For GaInCu2O4 (P-3m1), the biaxial strain in the (0001) plane is varied until the strain normal to the plane lies within 0.1 % of 0.6 %. The strain normal to the plane at each setting is calculated with PBE in the unnamed plane-wave code. Runs are available only at -2.4, -1.2, +1.2 and +2.4 %.

At −2.4 %, the starting point, the result is 1.2 %. The result so far is too high. Since a crystal that is stretched in a plane usually gets thinner across it, the next run uses +1.2 %, which gives −0.6 %. A linear estimate from the last two runs puts the target near −1.2 %. The closest setting available is −1.2 %, and it yields 0.6 %. The value falls inside the tolerance, and the search ends here.